For Ga2AsN (P-4m2), the share of Ga replaced by Al is sought at which a volume per atom of 16.9 Å³ is obtained, with a tolerance of 0.1 Å³. All runs were carried out with SevenNet-0 in SevenNet 0.13.0. Only the settings 0, 25, 50 and 100 % could be sampled in the runs.

The first calculation, at 0 %, gives 17.4 Å³.

Since the value at the extreme setting used first was too high, the search was continued on the only remaining side, with 25 %. A value of 16.9 Å³ was obtained.

The result therefore agrees with the target of 16.9 Å³ within the tolerance, so no further runs were made. In total, two runs were required.